The bulk modulus of BP (wurtzite) should reach 169.5 GPa within 1.0 GPa. The pressure is varied to find the point. Method: PBEsol, program: Quantum ESPRESSO. The available settings are 0, 2, 4 and 8 GPa. No others can be run.

The first run is at 2 GPa. It gives 177.4 GPa. Above target. With one point the trend is unknown, so 8 GPa is tried next. Result: 199.5 GPa. Drawing a straight line through the two latest runs points to about −0.1 GPa. So the next run is at 0 GPa, which gives 169.9 GPa. This is close enough. The search is complete after three runs.

Here are the runs, in the order in which they were done.

\begin{tabular}{lr}
\hline
pressure (GPa) & bulk modulus (GPa) \\
\hline
2 & 177.4 \\
8 & 199.5 \\
0 & 169.9 \\
\hline
\end{tabular}